# Selection of a crystal by effective hole mass from crystals that contain tin

Target: an effective hole mass of 1.3 mₑ, within 0.1 mₑ, among 14 crystals that contain tin. Each candidate is calculated in turn with r2SCAN in VASP. The minimum direct gap of each candidate is known from earlier calculations:

| candidate | minimum direct gap (eV) |
|---|---|
| SnSiO4 (P-42_1m) | 2.9 |
| TiSnPb2O6 (R3m) | 3.1 |
| ZnGe2SnN4 (Cm) | 1.1 |
| Ge2Sn6Te2Se5S (Pm) | 1.1 |
| Si2Ge3Sn (Imm2) | 0.8 |
| Zn2SnTe2Se (Cm) | 1.0 |
| Ti3SnPb2O9 (P-3m1) | 1.7 |
| BaHfSn2O7 (Imma) | 2.8 |
| Nb2SnO6 (P-3m1) | 1.5 |
| Sc2SnTe4 (I-4m2) | 0.7 |
| Sn2SO5 (C2/m) | 3.2 |
| ZnSn2O3 (C2/m) | 2.0 |
| NbAlSn2O6 (Amm2) | 1.8 |
| BaSnPbO4 (Cmc2_1) | 3.6 |

For crystals that contain tin, earlier results show minimum direct gaps and effective hole masses rising together in most cases, and the choice of candidates follows this. The first candidate is Sc2SnTe4, with an effective hole mass of 0.4 mₑ. Since the value falls short of the target, BaHfSn2O7 follows, with a larger minimum direct gap (2.8 eV) and a result of 1.0 mₑ. To raise the result, Sn2SO5 is chosen for its larger minimum direct gap of 3.2 eV. It gives 1.3 mₑ. The result meets the target of 1.3 mₑ within tolerance, and the search ends with this crystal after three runs.